The pressure required for Ti2O (CdI2 type) to have a lattice parameter a of 2.958 Å, within a tolerance of 0.002 Å, is found through a series of PBE calculations in GPAW 26.7.0. Runs can be carried out at 0, 2, 4 and 6 GPa, and at no other setting.

At 0 GPa, the initial run gives 2.980 Å. The value obtained so far is too high. Since pressure usually shortens the lattice parameters, the next run uses 4 GPa, which gives 2.958 Å. This satisfies the tolerance, which concludes the search.